We are looking among 10 crystals of two elements for one with a shear modulus of 49.0 GPa, give or take 4.0 GPa. Each candidate is calculated separately with LDA in SIESTA 5.4.2. We already have the mean nearest-neighbour distance for all candidates from earlier calculations. Here they are.

| candidate | structure | mean nearest-neighbour distance (Å) |
|---|---|---|
| Si3N4 | P6_3/m | 1.73 |
| NbS | NiAs type | 2.49 |
| Li2Se | antifluorite | 2.55 |
| Ge3Pb | P-4m2 | 2.55 |
| PdPt3 | Cu3Au type | 2.74 |
| In2Au | antifluorite | 2.80 |
| Si5Sn3 | P-43m | 2.46 |
| Si7Ge | I-42m | 2.35 |
| Mg3P | Cu3Au type | 2.96 |
| TaC | zinc blende | 2.06 |

For crystals of two elements, earlier results point to a pattern: when the mean nearest-neighbour distance is larger, the shear modulus is mostly lower. We choose candidates with that in mind. Starting with PdPt3, we get 76.2 GPa. Too high. We move to a larger mean nearest-neighbour distance and take Mg3P, with 2.96 Å, which gives 19.0 GPa. A linear estimate through the last two points suggests a mean nearest-neighbour distance near 2.84 Å. In2Au, with 2.80 Å, is the nearest candidate left, and it gives 23.1 GPa. After three runs, the picture is this: the rule points to a mean nearest-neighbour distance somewhere from 2.74 Å to 2.80 Å, and we have no untried candidate inside that range. The nearest result came from In2Au, with 23.1 GPa.